At which strain along [111] under uniaxial stress does the phonon-limited hole mobility at 300 K of GaSb (zinc blende) reach 901 cm²/(V s), within 90 cm²/(V s)? I answered this with PBEsol calculations in Quantum ESPRESSO 7.5. The mobility also draws on other calculations: HSE06 bands from VASP, and GGA electron–phonon couplings from Quantum ESPRESSO. I have 0, +0.75, +1.5 and +2.25 % to choose from when setting up runs, and nothing in between.

The first run, at +0.75 %, gives 1401 cm²/(V s).

That is too high, and one run does not show which way to go, so I tried +2.25 %. It gives 2705 cm²/(V s).

By a straight line through the two latest results the target lies at about +0.17 %. At 0 %, the closest available, I get 936 cm²/(V s).

That is within the tolerance, so the search ends here.